This section traces a search for the biaxial strain in the (001) plane at which the in-plane stress of CaCu2O3 (Pmmn) equals -0.9 GPa, within 0.2 GPa, based on PBEsol calculations performed in the unnamed plane-wave code. No settings other than -1, -0.5, +0.5 and +1 % were considered in the runs.

The search opens with a run at -1 %, which gives -1.8 GPa. The current value is too low, and the physics offers a clear guide here: more stretching needs more tensile stress. Following this, the search turns to +0.5 %, where the value is 0.9 GPa.

A straight line through the last two runs reaches the target at about -0.50 %. The nearest available setting is -0.5 %, which gives -0.9 GPa. This meets the target of -0.9 GPa within the tolerance, which concludes the search after three runs.